A target electron affinity among sheets that contain tellurium

Calculations with optB88-vdW in CP2K are used, one candidate at a time, to find which of 12 sheets that contain tellurium has an electron affinity of 3.9 eV to within 0.1 eV.

Earlier calculations give the mean nearest-neighbour distance of each candidate, as listed below.

| candidate | form | mean nearest-neighbour distance (Å) |
|---|---|---|
| BiSbTe2Se | single layer | 3.070 |
| MoTe2 | 3 layers | 2.775 |
| WTe2 | 3 layers | 2.767 |
| InTe | single layer | 2.862 |
| SbAsTe2Se | single layer | 2.940 |
| GaTe | 2 layers | 2.607 |
| PbBi2Te4 | 2 layers | 3.199 |
| Bi5SbTe9 | single layer | 3.124 |
| WMoTe4 | single layer | 2.786 |
| BiSb3Te6 | single layer | 3.076 |
| PdTe2 | single layer | 2.667 |
| Sb2Te3 | single layer | 3.094 |

For sheets that contain tellurium, earlier results indicate that a larger mean nearest-neighbour distance usually comes with a larger electron affinity. The search uses this as a guide.

With Bi5SbTe9 as the first candidate, the result is 4.6 eV. Since the value is too high, a crystal with a smaller mean nearest-neighbour distance is chosen next. This is MoTe2, with 2.775 Å, and it gives 3.4 eV. The last two results, joined by a straight line, point to a mean nearest-neighbour distance of about 2.920 Å. With 2.940 Å, SbAsTe2Se comes closest of the remaining candidates. Its result is 4.4 eV. Linear estimation from the last two results gives a mean nearest-neighbour distance of about 2.857 Å. Of the remaining crystals, InTe, at 2.862 Å, lies nearest, and it yields 4.2 eV. With the value too high, WMoTe4 follows, having a smaller mean nearest-neighbour distance of 2.786 Å. It gives 3.9 eV. Since the result is close enough to the target of 3.9 eV, this is the crystal sought, found after five runs.